Which of 13 crystals that contain arsenic has a volume per atom of 22.6 Å³, within 0.4 Å³? The volume per atom is calculated with revPBE+D3(BJ) in VASP 6.6.1, one candidate at a time.

Known beforehand for all candidates is the mean atomic mass, given here:

```
candidate	structure	mean atomic mass (u)
Ga2SbAs	R3m	84.03
Al3Ga2InAs3P3	Cm	54.41
Al4As3P	P-43m	45.46
In2SbAs	R3m	106.58
BAs	wurtzite	42.87
In3Sb2As	Imm2	110.48
AlInAsP	Pmm2	61.92
AlAs	zinc blende	50.95
AlInAsP	R3m	61.92
Al3Sb2As	Imm2	66.56
AlGaAsP	R3m	50.65
GaAs	zinc blende	72.32
GaInAs2	P-4m2	83.60
```

The search is guided by earlier results for crystals that contain arsenic, in which a higher mean atomic mass mostly came with a larger volume per atom.

For Ga2SbAs, the first candidate, the volume per atom is 25.5 Å³. This is too high, so the next candidate has a lower mean atomic mass: GaAs, with 72.32 u. It gives 22.6 Å³. The search ends with this crystal.